Here 14 crystals of space group P-3m1 are searched for a band gap of 9.122 eV, within 0.200 eV. HSE06@PBE runs in GPAW 26.7.0 take them one after another. Geometries were taken from PBEsol relaxations done before these calculations. Candidates with their known mean atomic mass:

```
candidate,mean atomic mass (u)
KAu3Se2,131
LaLuO3,72
SrMg2Bi2,111
LiSbTe2,96
Ba3CaTa2O9,64
BaSr2O3,60
SrCa2F6,31
Ba3Nb2PbO9,63
CaCd2P2,65
Ba3Hf2SnO9,69
MgPb2TeSe2,121
Cs2PtF6,64
Rb2PtF6,53
Sr2CaBi2,127
```

Among crystals of space group P-3m1, those with a higher mean atomic mass mostly have a smaller band gap, according to earlier results. The choice follows that.

To begin, Sr2CaBi2 was calculated. It gives 0.647 eV. Below target, so Rb2PtF6 is chosen for its lower mean atomic mass of 53 u. It yields 4.820 eV. Too low. A crystal with a lower mean atomic mass comes next: SrCa2F6, at 31 u. It gives 9.251 eV. That matches 9.122 eV within the tolerance, so this is the crystal.